Candidates for a given density among crystals that contain hafnium

Among 12 crystals that contain hafnium, a crystal with a density of 8.077 g/cm³, within 0.200 g/cm³, is sought. Candidates are calculated one after the other with SevenNet-0 in SevenNet. The following table gives the mean atomic mass, already known, for each candidate.

| candidate | structure | mean atomic mass (u) |
|---|---|---|
| HfRhGe | P-62m | 118.01 |
| La2HfCuS6 | Fm-3m | 71.22 |
| HfNi3 | P6_3/mmc | 88.64 |
| NaHf2BiO6 | P4mm | 68.49 |
| HfTi2PbO6 | R32 | 57.74 |
| Hf2TiVO8 | Cm | 48.65 |
| Zr3Hf2O10 | C2/m | 52.71 |
| HfTiN2 | Pmmn | 63.59 |
| HfTa2Nb2N5 | I4mm | 79.62 |
| HfTiNbN3 | Imm2 | 60.21 |
| Ca2HfSnO6 | Fm-3m | 47.34 |
| SrHfRu2O6 | Fm-3m | 56.42 |

In choosing candidates, use is made of earlier results for crystals that contain hafnium, in which a higher density was mostly found where the mean atomic mass was higher.

A first calculation was made for HfTa2Nb2N5, giving 11.872 g/cm³. That is too high, so the next candidate should have a lower mean atomic mass: Ca2HfSnO6, with a mean atomic mass of 47.34 u. It gives 5.775 g/cm³. A straight line through the last two results puts the target at a mean atomic mass of about 59.53 u. Of the remaining candidates, HfTiNbN3 comes nearest (60.21 u), and it gave 9.209 g/cm³. The linear estimate based on the last two results is a mean atomic mass of about 55.97 u. Since SrHfRu2O6, with 56.42 u, comes nearest among the remaining candidates, it was chosen, and 7.731 g/cm³ was found. Since the result was too low, HfTi2PbO6 was chosen next for its higher mean atomic mass of 57.74 u. A value of 7.982 g/cm³ was obtained. This is the crystal that was looked for, and no further candidates are examined. In total, five runs were required.